We look for the biaxial strain in the (001) plane that gives Y3ScIn2N6 (Pmmm) a band gap of 0.60 eV, within 0.02 eV. Each run is an r2SCAN calculation in GPAW 26.7.0. Runs were possible at a fixed set of settings only. These were 0, +1, +2 and +3 %.

The first run is at +1 %. It gives 0.72 eV.

That is too high. One run does not show which way to go, so we try +3 %. It gives 0.49 eV.

A linear estimate from the last two results points to about +2.0 %. We run the closest setting, +2 %, and get 0.61 eV.

The target is reached, and the search ends after three runs.